Tuning the pressure of Al (fcc) by uniaxial strain along z

At which uniaxial strain along z does the pressure of Al (fcc) come to 2.9 GPa, within 0.2 GPa? Calculations with LDA in the unnamed plane-wave code answer this. Runs are available only at the following settings: -3, -2.5, -2, -1.5, -1, +0.5, +1, +1.5, +2, +2.5 and +3 %.

Starting at +2.5 %, the calculation gives -1.9 GPa.
At this point the value is too low. We know that stretching a crystal lowers the pressure in it. Following that, the next choice is +1.5 %, and the result is -1.2 GPa.
From a straight line through the two latest results, the target should be reached at roughly -4.36 %. At -3 %, the nearest setting available, the result is 2.8 GPa.
This is close enough to 2.9 GPa, so no further runs are needed.